Which of 11 crystals that contain hafnium has a maximum zone-centre phonon frequency without LO shift of 1006.6 cm⁻¹, within 30.0 cm⁻¹? The maximum zone-centre phonon frequency without LO shift is determined for one candidate at a time with the unnamed code using r2SCAN.

For all candidates the mean atomic mass is available in advance, as the following table shows.

| candidate | structure | mean atomic mass (u) |
|---|---|---|
| Sr2HfPbO6 | Fm-3m | 65.69 |
| ZrHfSe4 | P-4m2 | 97.60 |
| Hf2TiSi3 | P-3m1 | 81.52 |
| HfTiO4 | Pmc2_1 | 48.39 |
| HfTi3 | P4/mmm | 80.52 |
| HfTi2C2N | P-3m1 | 52.04 |
| HfGeO4 | P-42_1m | 52.52 |
| HfH2 | I4/mmm | 60.17 |
| HfO2 | P4_2/nmc | 70.16 |
| KLaHf2O6 | Amm2 | 63.10 |
| HfNbO4 | Cmmm | 55.90 |

Earlier results for crystals that contain hafnium point to a common trend: where the mean atomic mass is higher, the maximum zone-centre phonon frequency without LO shift is mostly lower. This relation guided the choice of candidates.

1. KLaHf2O6 is taken as the first candidate and yields 780.4 cm⁻¹.
2. Since the target is undershot, the next candidate is HfTi2C2N, whose mean atomic mass is lower at 52.04 u, and it returns 674.4 cm⁻¹.
3. Contrary to the guiding rule, the result for HfTi2C2N lies further from the target, so factors other than the mean atomic mass also play a part. Because the last value is too low, HfTiO4 is chosen next for its lower mean atomic mass of 48.39 u, yielding 986.3 cm⁻¹.

This value matches the target of 1006.6 cm⁻¹ within the tolerance, so this crystal is the one sought.